## Mean nearest-neighbour distance of In5As3N2 (C2) against biaxial strain in the (001) plane, aiming for a target value

This search looks for the biaxial strain in the (001) plane giving In5As3N2 (C2) a mean nearest-neighbour distance of 2.3088 Å, with a tolerance of 0.0005 Å. Each run is a PBEsol calculation in VASP 6.6.1. For reference, the available settings are -1.5, -1, -0.5 and 0 %, and no others.

First run at -1.5 %: 2.3051 Å. Because stretching a crystal usually moves its atoms apart, and the current value is too low, -1 % is the setting to try next. It gives 2.3085 Å. Inside the tolerance, so no further runs are needed. Two runs in all.